# The Young's modulus of ScIn3O6 (R3) as a function of share of In replaced by Al

For ScIn3O6 (R3), which share of In replaced by Al brings the Young's modulus to 230 GPa, give or take 10 GPa? We find out by running PBEsol in VASP. Calculations can be done at 0, 33.3, 66.7 and 100 % and at no other settings.

We start at 100 % and get 304 GPa.

We started at the edge of the range and landed too high. From here the search can only go one way, so we try 66.7 %. This gives 258 GPa.

A linear estimate from the last two points puts the target near 46 %, so we run at 33.3 %, the closest setting, and get 203 GPa.

There is no setting that meets the target. It lies between the results for 33.3 % and 66.7 %, and neither is close enough. We keep 33.3 % as the closest, with 203 GPa, and note that a linear interpolation gives about 50 % for 230 GPa.

Here are all of these runs together, in the order in which we did them.

| share replaced (%) | Young's modulus (GPa) |
|---|---|
| 100 | 304 |
| 66.7 | 258 |
| 33.3 | 203 |